# A search among crystals that contain aluminium for a chosen minimum direct gap

The task is to identify, from 12 crystals that contain aluminium, a crystal whose minimum direct gap equals 3.2 eV within 0.1 eV. I proceed candidate by candidate, calculating the minimum direct gap with optB88-vdW in CP2K 2026.2. The atomic positions and cell shapes are those obtained by an earlier relaxation with PBE. The table below gives the mean atomic mass of every candidate, which was known before the search began.

```
candidate,mean atomic mass (u)
AlGaBN3 (P3m1),24.92
InAlN2 (R3m),42.45
Al2GaBN4 (Pm),23.82
LuAlCdC2 (P-4m2),67.68
Sc5Al3N8 (P2/m),26.11
Al6Sb2As3P (P3m1),55.10
Al2O3 (Pna2_1),20.39
Al5AgS8 (F-43m),35.66
Al4GaBN6 (P3m1),22.71
Al2Ga3InN6 (Cm),38.50
AlInO3 (Imma),37.96
Al4InBN6 (P3m1),26.47
```

To choose among the candidates, I rely on a trend seen in earlier results for crystals that contain aluminium: where the mean atomic mass is higher, the minimum direct gap is mostly smaller.

The search starts with Al4GaBN6. Its minimum direct gap is 3.5 eV. The result is above the target. Moving to a higher mean atomic mass, I took Sc5Al3N8, at 26.11 u, which gives 0.6 eV. A linear estimate from the last two results places the target near a mean atomic mass of 23.06 u. The closest remaining candidate is Al2GaBN4 (23.82 u), which gives 3.7 eV. As the value is too high, I went on to AlGaBN3, whose mean atomic mass of 24.92 u is higher. The calculation gives 3.2 eV. I stop here, since this crystal meets the target of 3.2 eV.